Calculations at the SevenNet-0+D3(BJ) level in SevenNet 0.13.0 are used here to find at which pressure the volume per atom of AlGaIn2AsP3 (Pmm2) equals 23.283 Å³, within 0.040 Å³. We can run the calculations at 0, 1, 2 and 3 GPa, and at no other settings.

The first run, at 1 GPa, gives 22.984 Å³.
Our value at this stage is too low, and pressure lowers the volume per atom. The next setting is therefore 0 GPa, with a result of 23.296 Å³.
With this result inside the tolerance, no further runs are needed.